Which of 11 crystals that contain indium has a density of 4.86 g/cm³, within 0.09 g/cm³? The density is calculated for one candidate at a time, with r2SCAN in the unnamed plane-wave code. The table lists the known mean atomic mass of each candidate:

| candidate | structure | mean atomic mass (u) |
|---|---|---|
| LaIn2 | Imma | 122.85 |
| AlGaInN3 | P3m1 | 42.26 |
| Ba2Al3InO8 | P3 | 42.74 |
| AlIn2As3 | P3m1 | 80.23 |
| Al2In3Sb5 | R3m | 100.72 |
| MgIn4HgS8 | F-43m | 67.19 |
| In4SbP3 | P-43m | 84.25 |
| GaIn3As4 | P-43m | 89.23 |
| Al2GaInSb4 | Cm | 90.69 |
| InAu6Sn | Fm-3m | 176.92 |
| In4CdAs4Te | R3m | 99.90 |

For crystals that contain indium, earlier results help. When the mean atomic mass is higher, the density is mostly higher as well. The choice follows this trend.

We start with In4SbP3. The result is 5.01 g/cm³.

Above target, so the search turns to a lower mean atomic mass. AlIn2As3 has 80.23 u and gives 5.02 g/cm³.

This goes against the rule of thumb. AlIn2As3 moved the result away from the target. Other factors matter besides mean atomic mass. The search continues. Since we are above the target, we move to a lower mean atomic mass and try MgIn4HgS8, with a mean atomic mass of 67.19 u. This gives 4.86 g/cm³.

It meets the tolerance. This crystal is the answer, found after three runs.